For WSnO4 (Pnna), we vary the biaxial strain in the (100) plane and calculate the minimum direct gap with PBEsol in Quantum ESPRESSO 7.5 until it meets 1.070 eV, within 0.003 eV. For this question, the workflow performs runs at -1, 0, +1 and +2 % and at no intermediate setting.

A first run at 0 % returns 1.020 eV. To find the direction after a result below the target, we run at −1 % and obtain 0.982 eV. A straight line through the last two runs reaches the target at about +1.3 %. The nearest available setting is +1 %, which gives 1.060 eV. We keep the direction and extend the step to +2 %. The result is 1.068 eV. The result matches the target of 1.070 eV within the tolerance, and the search stops after four runs.